# Determination of the strain along [010] under uniaxial stress at which Ba4Ti3O10 (Cmce) attains a target volume per atom

The strain along [010] under uniaxial stress at which the volume per atom of Ba4Ti3O10 (Cmce) reaches 14.45 Å³, within 0.02 Å³, was sought by calculations at the MACE-MPA-0 level with MACE. Only the settings -2.4, -1.2, 0, +1.2 and +2.4 % can be used for the runs.

The starting point was 0 %, for which 14.34 Å³ was found.

A value that is too low has been obtained up to this point. Since stretching a crystal usually gives it more volume, the setting +1.2 % is selected next, and the result is 14.45 Å³.

The tolerance is met, and the search is concluded with two runs in total.